This brief looks for the pressure at which BAs (zinc blende) has a density of 5.15 g/cm³, to within 0.01 g/cm³. The calculations use PBE and are run with the unnamed plane-wave code. For reference, the available settings are 0, 0.7, 3 and 30 GPa, and no others.

A first run is made at 3 GPa. The result is 5.23 g/cm³. A value that is too high calls for a change of setting, and pressure raises the density. The next choice is 0 GPa, with a result of 5.12 g/cm³. A linear estimate from the last two runs puts the target near 0.82 GPa. The closest setting that can be used is 0.7 GPa, and it gives 5.15 g/cm³. This lies within the tolerance, so the search ends after three runs.